# Screening crystals of space group Pm that contain nitrogen by minimum direct gap

Which of the 8 crystals of space group Pm that contain nitrogen reaches a minimum direct gap of 1.102 eV, within 0.080 eV, follows from calculations with LAK in VASP 6.6.1, run for one candidate at a time. The geometries rest on a prior relaxation with PBE, a different method from the one used for the values. Below, the table shows the mean atomic mass of each candidate, available beforehand.

| candidate | mean atomic mass (u) |
|---|---|
| GaAl3N4 | 25.8 |
| Ga3In4BN8 | 49.5 |
| V3Sb3N8 | 45.0 |
| Y3Sc4InN8 | 42.1 |
| Sc3GaN4 | 32.6 |
| Al2InBN4 | 29.5 |
| V3Bi3N8 | 63.7 |
| Hf5GeN8 | 76.9 |

Earlier results for crystals of space group Pm that contain nitrogen show that those with a higher mean atomic mass mostly have a smaller minimum direct gap. This guides the choice of candidates.

The search starts with Sc3GaN4, whose minimum direct gap comes out at 2.033 eV.

Since the value lies above the target, the search picks Ga3In4BN8, whose mean atomic mass of 49.5 u is higher. It gives 0.882 eV.

A linear estimate from the last two results places the target near a mean atomic mass of 46.3 u. The closest candidate left is V3Sb3N8, at 45.0 u, which yields 0.979 eV.

The last two results, joined by a straight line, point to a mean atomic mass of about 39.3 u. Y3Sc4InN8 (42.1 u) lies nearest and gives 1.095 eV.

The crystal therefore fits the target, which ends the search.